Among 11 crystals that contain rubidium, I searched for one whose formation energy is -1.459 eV/atom to within 0.070 eV/atom. Each candidate was calculated separately with PBE+U in VASP 6.6.1.

Below, each candidate is shown with its mean atomic mass, known in advance.

```
candidate              mean atomic mass (u)
RbMnZnF6 (Imma)                        35.5
RbVF5 (Pmc2_1)                         33.1
RbTa3Co2O10 (P4/mmm)                   56.6
Rb4Cr2NiO6 (C2/m)                      46.2
Cs2RbFeO3 (P2_13)                      65.0
RbMgVF6 (Imma)                         30.5
RbGaNiF6 (Imma)                        36.4
RbV2F7 (Cmmm)                          32.0
Rb2K2Ni2O5 (P2_1/c)                    40.6
Rb2Co4O7 (C2/m)                        39.9
CsRbMnO2 (P2_12_12_1)                  61.1
```

Earlier results for crystals that contain rubidium link the two properties: a higher mean atomic mass mostly means a higher formation energy. I pick the candidate accordingly. Starting candidate: RbVF5, result -3.165 eV/atom. To bring the value up, I picked CsRbMnO2, with a higher mean atomic mass (61.1 u), and got -1.512 eV/atom. That matches the target of -1.459 eV/atom within the tolerance, so this is the crystal I was after.